**Finding the pressure that gives NbMoN2 (R-3m) a target density**

We look for the pressure at which NbMoN2 (R-3m) has a density of 8.91 g/cm³, within 0.02 g/cm³, and run PBEsol calculations in VASP to find it. The data set contains runs at 0, 3, 6, 9 and 12 GPa only.

We start at 0 GPa and obtain 8.83 g/cm³.

So far the result is too low. Because pressure raises the density, the next run uses 3 GPa and obtains 8.91 g/cm³.

That matches the target of 8.91 g/cm³ within the tolerance, and the search ends after two runs.